**Li2TaNbO6 (P4/m): locating the pressure that yields a chosen lattice parameter c**

The aim is to find the pressure that brings the lattice parameter c of Li2TaNbO6 (P4/m) to 3.935 Å, within a tolerance of 0.005 Å. The calculations are carried out with MACE-MPA-0 in MACE 0.3.16. Calculations could be carried out only at the following settings: 0, 5, 10 and 20 GPa.

Starting at 0 GPa, the calculation yielded 3.967 Å. The present result is too high, and because pressure usually shortens the lattice parameters, the appropriate side of the range is clear. The next run, at 10 GPa, returned 3.911 Å. According to a linear estimate based on the last two runs, the target lies at about 5.7 GPa. The nearest possible setting is 5 GPa, and it gave 3.937 Å. This result falls within the accepted tolerance around the target of 3.935 Å. No further setting was tested.